The aim is to identify, among 11 crystals of space group Pnma, one with a minimum direct gap of 4.50 eV within 0.20 eV. The candidates are calculated one after the other with PBEsol in VASP 6.6.1.

For all candidates the mean atomic mass is known in advance. The values are given in the following table.

```
candidate  mean atomic mass (u)
Ba2SnO4                    65.3
LaScS3                     56.0
Ba2GeO4                    58.8
K2Te                       68.6
Ba2SiO4                    52.4
RbCaI3                    101.2
K2PO3F                     25.2
HfSnS3                     78.7
CsPbCl3                    89.3
Sr3AsN                     70.4
GaPO4                      27.4
```

For crystals of space group Pnma, a higher mean atomic mass has mostly been found to go with a smaller minimum direct gap in earlier results, and the choice of the next candidate is guided accordingly.

For the first candidate, RbCaI3, the calculation gives 3.36 eV. Since the value falls short of the target, a candidate with a lower mean atomic mass is chosen, namely CsPbCl3 (89.3 u). The calculation yields 3.37 eV. This result is too low, so a crystal with a lower mean atomic mass is taken next: Sr3AsN, with a mean atomic mass of 70.4 u. It gives 0.68 eV. The calculation for Sr3AsN leads away from the target, contrary to the rule of thumb. Other factors besides the mean atomic mass must be involved, and the search is resumed. A crystal with a lower mean atomic mass is needed because the last value is too low. The choice falls on GaPO4 (mean atomic mass 27.4 u), which gives 3.83 eV. The value is too low. The next candidate is therefore K2PO3F, whose mean atomic mass is lower, at 25.2 u, and for which 4.57 eV is obtained. The result lies within the tolerance of the target, so this is the crystal that was looked for, and the search is concluded after five runs.